Which of 14 crystals that contain sulfur has a static permittivity of 20.75, to within 1.00? To answer this, candidates are calculated one after another with PBE+D3(BJ), using VASP 6.6.1. The table below records the minimum direct gap of the candidates, taken from earlier calculations.

```
candidate         minimum direct gap (eV)
SiS2 (P2_1/c)                        3.11
AlPS4 (I222)                         2.56
ZnSnS2 (Cm)                          1.38
ScGaS3 (P3m1)                        1.30
AlInS3 (Cm)                          1.93
ZrHf2S6 (P-3m1)                      1.46
BeSnS2 (Cm)                          2.17
MoS2 (R3m)                           1.77
SiS2 (I-42d)                         2.99
MoSeS (P6_3mc)                       1.59
MgSnS2 (I4mm)                        1.31
Al2SeS (P-6m2)                       2.35
HfS2 (CdI2 type)                     1.80
Pd3P2S8 (P-3m1)                      1.55
```

The choice among the candidates draws on earlier results for crystals that contain sulfur, in which those with a larger minimum direct gap mostly have a lower static permittivity.

The search started from BeSnS2, for which the calculated static permittivity is 16.20. As the value is too low, the search moved to a smaller minimum direct gap, taking AlInS3 (1.93 eV). The outcome was 20.36. As this agrees with the target of 20.75, the crystal in question is the one sought, found after two runs.